For Ti2MoN3 (P-3m1), the pressure is sought at which the density equals 6.879 g/cm³ to within 0.005 g/cm³. The calculations use PBEsol in Quantum ESPRESSO 7.5. Runs can be carried out at the following settings only: 0, 1.5, 3 and 4.5 GPa.

The initial run at 0 GPa gives a value of 6.847 g/cm³. The value obtained is too low. Physically, pressure raises the density. The search accordingly proceeds to 3 GPa, with a result of 6.910 g/cm³. By a linear estimate from the last two runs, the target lies near 1.5 GPa. The closest available setting, 1.5 GPa, gives 6.878 g/cm³. This value meets the tolerance, and no further runs are needed.